The question is at which biaxial strain in the (10-10) plane the volume per atom of Cd (hcp) reaches 20.4 Å³, within 0.1 Å³. Calculations with PBEsol in the unnamed code answer it. The permitted settings are -1.5, -0.75, 0, +0.75 and +1.5 %. Runs at other settings are not possible.

At +0.75 % the result is 21.1 Å³. It is known that stretching a crystal usually gives it more volume. The value reached so far is too high. The next run therefore uses -0.75 %. Its result is 20.7 Å³.

A straight line through the last two runs reaches the target at about -1.87 %. The nearest available setting is -1.5 %. It gives 20.4 Å³. The result matches the target of 20.4 Å³ within the tolerance. The search stops after three runs.